A hunt through crystals of space group P-3m1 that contain platinum for a given mean nearest-neighbour distance

There are 10 crystals of space group P-3m1 that contain platinum to choose from. We want one with a mean nearest-neighbour distance of 2.5086 Å, give or take 0.0100 Å. Each candidate is calculated in turn with PBEsol in Quantum ESPRESSO.

The table below gives the mean atomic mass of each candidate, which is known in advance.

| candidate | mean atomic mass (u) |
|---|---|
| Pd2Pt | 136 |
| Al3Pt2 | 94 |
| TiAl2Pt3 | 115 |
| HgPt2Se3 | 138 |
| Fe2Pt | 102 |
| PtIr | 194 |
| NiPt | 127 |
| CoPt2Si6 | 69 |
| Ga3Pt2 | 120 |
| HgPt2S3 | 114 |

The choice follows a trend seen in earlier results for crystals of space group P-3m1 that contain platinum. In these crystals, the mean nearest-neighbour distance mostly rises with the mean atomic mass. A higher mean atomic mass usually means a larger mean nearest-neighbour distance.

First up is Pd2Pt, with a mean nearest-neighbour distance of 2.7401 Å. That is too high. So the next crystal should have a lower mean atomic mass. We pick CoPt2Si6, with 69 u. It gives 2.3587 Å. Fitting a straight line to the last two results gives a mean atomic mass of about 95 u. So Al3Pt2 is next, at 94 u. Its result is 2.5120 Å. That is close enough to 2.5086 Å. The search among the crystals ends here.